**Selecting from crystals that contain zinc by their minimum direct gaps**

This section searches 12 crystals that contain zinc for one with a minimum direct gap of 1.416 eV, to within 0.100 eV. Candidates are calculated one at a time with HSE06@PBE in GPAW 26.7.0. All structures entering these calculations had previously been relaxed with PBE. The table below lists the candidates together with their mean atomic mass, which is already known.

```
candidate,structure,mean atomic mass (u)
Zn2SeS,R3m,60.45
Zn3CdS4,Amm2,54.60
Mg2ZnCdS4,P4mm,44.33
ZnCdPb6Se8,P2/m,128.30
MgZnO2,C2/m,30.42
Zn3Cd2Hg3S8,P3m1,79.95
Zn3HgTe4,P3m1,113.39
Mg2Zn4Se5S,P3m1,61.42
HfZnIn2O6,R-3,56.95
ZnCd2Se3,I-4m2,87.85
MgZn2Br6,P-3m1,70.50
Zn7HgS8,P3m1,57.17
```

Earlier results suggest a useful rule for crystals that contain zinc: where the mean atomic mass is higher, the minimum direct gap is mostly smaller. The search followed this rule in choosing candidates.

Starting with Mg2Zn4Se5S, the calculated minimum direct gap is 2.453 eV. Since the result lies above the target, the next candidate should have a higher mean atomic mass. This is ZnCd2Se3, with 87.85 u, and its calculation gives 1.452 eV. This crystal is therefore the one that was sought, found after two runs.